# Finding the biaxial strain in the (001) plane at which Cu3AgO2 (Cmce) reaches a target band gap

To find the biaxial strain in the (001) plane at which the band gap of Cu3AgO2 (Cmce) is 0.78 eV, within 0.01 eV, I ran a series of calculations with r2SCAN in GPAW 26.7.0. Bear in mind that the calculations can be set up at -2, -1, 0, +1 and +2 % and at no other settings.

My starting point was +1 %, and the result there was 0.75 eV.

Since the result was too low and one point alone gives no direction, I added a run at 0 %, which came out at 0.72 eV.

From a linear estimate based on the last two runs, the target should lie near +2.0 %, so I went to the nearest available setting, +2 %, and got 0.78 eV.

Since this lies within the tolerance, the search was complete after three runs.